The target was a density of states near the Fermi level of 0.47 states/eV per atom, within 0.03 states/eV per atom, and the candidates were 8 crystals that contain potassium. I calculated them one at a time with LDA in CP2K. Before these runs, the structures had already been relaxed with PBEsol.

The mean atomic mass of each candidate was already known and is listed below.

| candidate | structure | mean atomic mass (u) |
|---|---|---|
| KCrAs | P4/nmm | 55.3 |
| KVAs | P4/nmm | 55.0 |
| KTiSe2 | R3m | 61.2 |
| KMnCu3S4 | P-43m | 45.9 |
| KTiPBr | R3m | 49.5 |
| KCrF3 | cubic perovskite | 29.6 |
| K2MnAgF6 | Fm-3m | 35.5 |
| K3CoF6 | Fm-3m | 29.0 |

I relied on a trend seen in earlier results for crystals that contain potassium: a higher mean atomic mass mostly came with a higher density of states near the Fermi level.

The search began with KCrF3, for which I got 0.18 states/eV per atom. Since the value was too low, I went for KMnCu3S4, with a higher mean atomic mass of 45.9 u. It came out at 0.55 states/eV per atom. Too high, so I moved to a lower mean atomic mass and tried K2MnAgF6, whose mean atomic mass is 35.5 u. The result was 0.19 states/eV per atom. After three runs, I stopped the search with nothing found. The target was 0.47 states/eV per atom. The results and the search rule put the wanted mean atomic mass between 35.5 u and 45.9 u, and no candidate left untried had a mean atomic mass there. The nearest we got was KMnCu3S4, with 0.55 states/eV per atom.